# NbAlO4 (P-4m2): minimum direct gap against pressure

Which pressure gives NbAlO4 (P-4m2) a minimum direct gap of 2.266 eV, within 0.009 eV? This is found by calculation, with PBEsol in Quantum ESPRESSO 7.5. No setting other than 0, 5, 10 and 20 GPa can be run.

At 0 GPa, the first calculation gives 2.246 eV.

The first run used the setting at one end of the range, and its value was too low. Only settings on one side remain, so 5 GPa is next. It gives 2.291 eV.

The search ends without a match. 0 GPa and 5 GPa are neighbours among the available settings, and their results bracket 2.266 eV, yet both fall outside the tolerance. The closer one is 0 GPa, with 2.246 eV. Linear interpolation puts the target at about 2.2 GPa.